Tuning the mean nearest-neighbour distance of Pb4SeS3 (R-3m) by biaxial strain in the (0001) plane

At what biaxial strain in the (0001) plane does the mean nearest-neighbour distance of Pb4SeS3 (R-3m) reach 2.953 Å, within 0.002 Å? Calculations with PBEsol in the unnamed code were used to find out. Calculations are available only at the following settings: -4.5, -3, -1.5 and 0 %.

A first calculation at 0 % yields 2.966 Å. The value so far is too high. Since stretching a crystal usually moves its atoms apart, the next setting to try is -3 %, which gives 2.939 Å.

A straight line through the last two runs reaches the target at about -1.4 %. The nearest available setting is -1.5 %, which gives 2.952 Å. This is within the tolerance of the target, so the search stops here after three runs.